This memo reports a search among 8 films that contain rubidium for one with a work function of 3.971 eV, to within 0.080 eV. Candidates are calculated one after another with PBEsol using Quantum ESPRESSO. Earlier calculations give the mean nearest-neighbour distance for every candidate, as listed below.

```
candidate       crystal structure                    film  mean nearest-neighbour distance (Å)
RbLi2Sn9(0001)                  –  8 Å, Li at the surface                               2.9398
RbBa2Sn9(0001)                  –  8 Å, Ba at the surface                               3.1517
RbMnTe2(100)                I-4m2                   8.6 Å                               2.8618
Rb2SbBr6(111)               Fm-3m                   6.1 Å                               2.8671
Rb2Pd3Se4(010)               Fddd                   8.3 Å                               2.6381
RbFe2As2(101)              I4/mmm                   7.2 Å                               2.5231
Rb5Sr2Bi3(100)             I4/mmm                   8.8 Å                               3.5572
RbSn3(0001)                     –  8 Å, Rb at the surface                               3.1252
```

Earlier results for films that contain rubidium show that those with a larger mean nearest-neighbour distance mostly have a smaller work function. This guides the choice of candidates.

First up is Rb5Sr2Bi3(100), at 2.324 eV. With the result too low, the search moves to RbSn3(0001), whose mean nearest-neighbour distance is 3.1252 Å, a smaller value. It yields 2.255 eV. RbSn3(0001) goes against the rule of thumb, showing that mean nearest-neighbour distance does not fully determine the result. Further candidates follow. Next, Rb2Pd3Se4(010), picked for its smaller mean nearest-neighbour distance of 2.6381 Å because the last value was too low. It returns 4.411 eV. That is too high, so a crystal with a larger mean nearest-neighbour distance is next: RbMnTe2(100), with a mean nearest-neighbour distance of 2.8618 Å. It gives 4.018 eV. That matches the target of 3.971 eV, and the search ends after four runs.